### Finding the pressure that gives AlFeO3 (R32) a target volume per atom

The goal is the pressure that brings the volume per atom of AlFeO3 (R32) to 9.12 Å³, within 0.01 Å³. We calculate with r2SCAN in the unnamed plane-wave code. A run is possible at 0, 2, 4 and 6 GPa, and at no setting in between or beyond.

The search begins at 0 GPa, which gives 9.28 Å³. The current value is too high, and pressure lowers the volume per atom. The search therefore continues with 4 GPa, where it finds 9.12 Å³. This value falls within the tolerance of the target, so the search ends here after two runs.